Setting the density of LaFeAsO (P4/nmm) by pressure

The target is a density of 7.499 g/cm³ for LaFeAsO (P4/nmm), within 0.020 g/cm³. To find the pressure that gives it, runs with PBEsol in VASP were made. At present, runs can be set up at 0, 1.5, 3 and 6 GPa only.

The search begins at 0 GPa, which gives 7.110 g/cm³.

It is known that pressure raises the density. As the current value is too low, the next setting is 1.5 GPa, and it gives 7.213 g/cm³.

A straight line through the last two runs reaches the target at about 5.7 GPa. The nearest available setting is 6 GPa, which gives 7.489 g/cm³.

After three runs, the setting 6 GPa gives 7.489 g/cm³, which meets the target.

Listed in the following table are all runs, in the order they were made.

\begin{tabular}{lr}
\hline
pressure (GPa) & density (g/cm³) \\
\hline
0 & 7.110 \\
1.5 & 7.213 \\
6 & 7.489 \\
\hline
\end{tabular}